Search over biaxial strain in the (100) plane for a target density in CaNiGeH (P4/nmm)

At which biaxial strain in the (100) plane does the density of CaNiGeH (P4/nmm) come to 4.93 g/cm³, within 0.01 g/cm³? Calculations with PBEsol in VASP 6.6.1 are used to answer this. Only the settings -1, -0.5, 0, +0.5 and +1 % were available for the runs.

A first run is made at 0 % and gives 4.86 g/cm³.

So far the result is too low, and because stretching a crystal usually lowers its density, the search moves to −0.5 %. There the calculation gives 4.90 g/cm³.

Linear estimation from the last two runs gives about −0.87 %. At −1 %, the closest setting available, the result is 4.93 g/cm³.

Here the target of 4.93 g/cm³ is met within the tolerance, after three runs in total.